Finding the pressure at which Ta2Si (I4/mcm) reaches a set phonon-limited resistivity at 300 K

The aim is to find the pressure at which Ta2Si (I4/mcm) has a phonon-limited resistivity at 300 K of 31.6 μΩ cm, to within 0.3 μΩ cm. The runs use PBEsol in the unnamed code. We can only run the calculations at 0, 4, 8, 12 and 16 GPa.

Run one is at 0 GPa. It gives 37.0 μΩ cm. The value from the first run, made at the extreme setting, is too high. With only one direction left, we take 8 GPa next. The result is 33.9 μΩ cm. The last step went the right way but not far enough, so we go further, to 12 GPa. It gives 32.7 μΩ cm. Following a straight line through the two latest results, the target should lie near 15.7 GPa. The run at 16 GPa, the nearest setting, gives 31.8 μΩ cm. That result is close enough to the target of 31.6 μΩ cm, and we stop after four runs.